Finding the strain along [0001] under uniaxial stress at which MgGe2SnTe5 (P3m1) reaches a given volume per atom

At which strain along [0001] under uniaxial stress does the volume per atom of MgGe2SnTe5 (P3m1) come to 28.40 Å³, to within 0.01 Å³? We answer this question with rev-vdW-DF2 calculations in VASP. The search is restricted to the settings at which runs can be performed, namely -1.5, -1, -0.5 and 0 %.

At -1.5 %, the initial run gives 28.36 Å³.

Because stretching a crystal usually gives it more volume, a result that is too low tells us on which side of the current setting to look. The next run uses -0.5 % and yields 28.44 Å³.

Drawing a straight line through the two most recent points, we expect the target at roughly -1.00 %. The closest setting we can use is -1 %. It gives 28.40 Å³.

The result is within the tolerance, so the target of 28.40 Å³ is met and no further runs are needed.